Candidates among crystals of space group I-4 that contain selenium for a set minimum optical phonon frequency

The search covers 12 crystals of space group I-4 that contain selenium. The goal is a minimum optical phonon frequency within 2.0 cm⁻¹ of 56.5 cm⁻¹, computed with PBEsol in the unnamed code for one candidate after another.

The mean atomic mass of each candidate is already known:

\begin{tabular}{lr}
\hline
candidate & mean atomic mass (u) \\
\hline
GaAuSiSe4 & 87.24 \\
InCu2BSe4 & 71.08 \\
AlCu2BSe4 & 60.10 \\
BeAg2SnSe4 & 82.42 \\
TlCu2BSe4 & 82.27 \\
GaCu2BSe4 & 65.44 \\
GaCuHg2Se4 & 106.29 \\
ZnCu2GeSe4 & 72.62 \\
MgAg2GeSe4 & 78.57 \\
AlGaCu2Se4 & 67.46 \\
HfZnCu2Se4 & 85.86 \\
Zn4BeSe5 & 66.54 \\
\hline
\end{tabular}

Among crystals of space group I-4 that contain selenium, a higher mean atomic mass has mostly gone with a lower minimum optical phonon frequency in earlier results, and the search uses this.

For TlCu2BSe4, the first candidate, the calculated minimum optical phonon frequency is 51.1 cm⁻¹. The last result is below the target, so MgAg2GeSe4 follows, whose mean atomic mass of 78.57 u is lower. It yields 19.1 cm⁻¹. The result for MgAg2GeSe4 moved away from the target, against the rule of thumb, so the mean atomic mass is not all that counts. The search continues. Since the value falls short of the target, we pick AlCu2BSe4, with a lower mean atomic mass of 60.10 u. Its result is 65.7 cm⁻¹. The last two results, joined by a straight line, point to a mean atomic mass of roughly 63.75 u. Among those left, GaCu2BSe4 is closest at 65.44 u, and its result is 65.6 cm⁻¹. The last result is above the target, so InCu2BSe4 follows, whose mean atomic mass of 71.08 u is higher. It yields 57.7 cm⁻¹. The result meets the target, so this crystal ends the search.